A search was made for the biaxial strain in the (0001) plane that brought the volume per atom of MgZnO2 (R3m) to 12.459 Å³, within 0.010 Å³, using calculations with MACE-MPA-0 in MACE 0.3.16. No settings other than 0, +0.5, +1 and +1.5 % could be used for the runs.

The initial setting was 0 %, for which 12.296 Å³ was obtained.

The current value was too low, and because stretching a crystal usually gives it more volume, the search turned to the side this implied. At +1 % the result was 12.454 Å³. The value was within the tolerance, so the search concluded after two runs.